The aim was to find the pressure at which the lattice parameter a of TiSe2 (CdI2 type) reached 3.4298 Å, within 0.0020 Å. Calculations with LDA in GPAW 26.7.0 were used. Runs were possible only at 0, 0.5, 1, 1.5 and 2 GPa.

Run 1 was made at 0 GPa and gave 3.4389 Å. It is known that pressure usually shortens the lattice parameters. Because the current value was too high, 0.5 GPa was chosen next. It gave 3.4306 Å. The result fell inside the tolerance, so no further runs were made. The search took two runs.